# Searching films that contain chlorine for a chosen ionisation energy

This example searches 11 films that contain chlorine for an ionisation energy of 6.313 eV, within 0.090 eV. Using GPAW with HSE06@PBE, we calculate the candidates one by one. These calculations start from structures that had been relaxed with r2SCAN, not with the method used for the values themselves. The following table shows the band gap of the candidates, as found in earlier calculations.

| candidate | crystal structure | film | band gap (eV) |
|---|---|---|---|
| CsGeBr2Cl(010) | Cm | 16.0 Å | 3.045 |
| Ba2PCl(11-20) | R-3m | 6.9 Å | 1.226 |
| BaCSNCl(010) | P2_1/m | 9.3 Å | 5.252 |
| K5Br2Cl3(100) | C2/m | 6.6 Å | 4.436 |
| LaCl3(0001) | P6_3/m | 6.6 Å | 6.452 |
| Rb2ICl(110) | P4/mmm | 11.7 Å | 4.437 |
| Cs3BrCl2(10-10) | P-3m1 | 8.6 Å | 4.606 |
| LiCl(110) | rock salt | 10.7 Å | 6.380 |
| CsICl2(10-10) | R-3m | 3.6 Å | 4.036 |
| Li2HCl(11-20) | R-3m | 15.0 Å | 4.686 |
| CsTlICl(110) | P4mm | 3.4 Å | 3.591 |

In earlier results for films that contain chlorine, the band gap and the ionisation energy have mostly risen together, so that a larger band gap usually means a higher ionisation energy. We follow this pattern when choosing the next candidate. The first candidate is Ba2PCl(11-20), with an ionisation energy of 3.278 eV. Below the target: a larger band gap is needed, and Cs3BrCl2(10-10), at 4.606 eV, gives 6.113 eV. Joining the last two results with a straight line points to a band gap near 4.844 eV. The closest remaining candidate is Li2HCl(11-20), at 4.686 eV, which yields 6.236 eV. That is close enough to 6.313 eV, and the search ends with this crystal.